# Screening crystals that contain indium for a target formation energy

Among 14 crystals that contain indium, the workflow seeks one with a formation energy within 0.0500 eV/atom of -1.2700 eV/atom, calculating the formation energy with PBEsol in VASP for one candidate at a time. The following table gives the mean atomic mass of every candidate, known in advance.

```
candidate,structure,mean atomic mass (u)
In7Cu2Ag2Au,P2,111.96
InAlN2,Pmn2_1,42.45
InSb,CsCl type,118.29
GaInTeS,Pmn2_1,86.05
GaIn4Sb2P3,Cm,86.54
Sc2AlInN4,P4mm,35.97
In3AsPN,P3m1,77.39
Ga3In2Sb5,Imm2,104.76
AlInCu2O4,P2/m,41.61
Ga2In4Sb3As3,C2,99.06
Ga5InSb3As3,Cm,87.79
Al2In3As3P2,R3m,68.51
Al2Ga3InAs6,P3m1,68.96
GaInS3,R-3,56.14
```

Earlier results for crystals that contain indium indicate that those with a higher mean atomic mass mostly have a higher formation energy, and the search uses this.

InAlN2 comes first and gives -0.7100 eV/atom. The result lies above the target, so the search moves to a lower mean atomic mass. Sc2AlInN4, at 35.97 u, gives -1.2361 eV/atom. This is the crystal being looked for. The search ends after two runs.